Screening crystals that contain sulfur for a chosen effective hole mass

Let's find a crystal among 14 crystals that contain sulfur whose effective hole mass is 0.526 mₑ, within 0.030 mₑ. We run the unnamed code with PBEsol on one candidate at a time. From earlier calculations, we already know the band gap of each candidate:

\begin{tabular}{lrr}
\hline
candidate & structure & band gap (eV) \\
\hline
Zn2Pb2TeSe2S & P3m1 & 0.54 \\
ZnHgPb2S4 & Cm & 0.59 \\
MgZn2CdS4 & P3m1 & 1.61 \\
AgSbS2 & R3m & 0.37 \\
In4Se3S & Pm & 0.38 \\
GaCd2AgSe3S & Cm & 0.46 \\
ZnCd5SeS5 & P31m & 1.03 \\
Zn5Te3S2 & R3m & 0.30 \\
Cu2HgSiS4 & I-42m & 0.50 \\
Al2TeS2 & I4\_1md & 2.56 \\
Zn3Be2SeS4 & R3m & 2.06 \\
Mg3Zn2CdSe3S3 & P31m & 1.74 \\
Ag8SO3 & F-43m & 0.36 \\
AlGaAu2S4 & I-4 & 0.30 \\
\hline
\end{tabular}

Earlier results give a useful rule for crystals that contain sulfur: where the band gap is larger, the effective hole mass is mostly larger as well. We let this guide the choice. We start with ZnHgPb2S4, and its effective hole mass comes out as 1.051 mₑ. Too high. Zn5Te3S2, whose band gap is 0.30 eV, is smaller in band gap and gives 0.198 mₑ. A straight line through the two latest results crosses the target at a band gap of about 0.41 eV. So we pick In4Se3S, with 0.38 eV, and get 0.264 mₑ. With the value below the target, Zn2Pb2TeSe2S is tried next for its larger band gap of 0.54 eV. The result is 0.503 mₑ. That settles it: this is the crystal we were looking for, found after four runs.